This search targets a lattice parameter a of 11.865 Å, within 0.020 Å, for BaSrGa8 (C2/m), varying the share of Ga replaced by Al. All runs use PBE in GPAW. Runs can be performed at 0, 12.5, 50, 87.5 and 100 %, and at no other setting.

The search starts at 87.5 %, with a result of 12.171 Å. The value is too high. One run does not indicate the direction, so a second run follows at 100 %, giving 12.174 Å. Since the result moved away from the target, the next setting, 50 %, lies on the other side. It gives 12.100 Å. Not far enough yet, though in the right direction. At 12.5 %, further along, the result is 11.878 Å. This is within the tolerance, and the search was stopped after four runs.